Finding a target elastic constant C11 in crystals of space group Fd-3m

This search covers 11 crystals of space group Fd-3m. The target is an elastic constant C11 of 62.2 GPa, within 10.0 GPa, and each candidate gets its own PBE run in VASP.

The table lists the volume per atom of each candidate from earlier calculations.

\begin{tabular}{lr}
\hline
candidate & volume per atom (Å³) \\
\hline
CsAlS2 & 33.2 \\
Ga2Ge2O7 & 10.0 \\
Sc2Ti2O7 & 11.0 \\
Si3N4 & 8.4 \\
Sr2Ta2O7 & 14.1 \\
Ba2Ta2O7 & 15.0 \\
SnS2 & 24.4 \\
SiO2 & 17.3 \\
AgSbO3 & 14.2 \\
V2Pb2O7 & 12.6 \\
GeO2 & 21.3 \\
\hline
\end{tabular}

We use a trend from earlier results for crystals of space group Fd-3m: where the volume per atom is larger, the elastic constant C11 is mostly lower. The first candidate is V2Pb2O7. Its elastic constant C11 comes out as 244.7 GPa. The value is above the target. We move to a larger volume per atom and try GeO2 (21.3 Å³), which gives 128.8 GPa. A line through the last two points suggests a volume per atom of roughly 26.3 Å³. Among those left, SnS2 is closest at 24.4 Å³ and gives 60.5 GPa. That is the crystal we were after. The search ends.